This search seeks the biaxial strain in the (001) plane for which Pb2SeS (P4/nmm) has an in-plane stress of -2.32 GPa, with a tolerance of 0.20 GPa. Each run is an r2SCAN calculation performed in VASP 6.6.1. Calculations are available only at the following settings: -1.5, -0.75, +0.75 and +1.5 %.

The initial setting is -0.75 %. This gives -1.15 GPa. So far the value is too high. It is known that more stretching needs more tensile stress. The search therefore moves to -1.5 %, and the result is -2.41 GPa. This is within the tolerance around the target, and no further runs are needed. The search required two runs in total.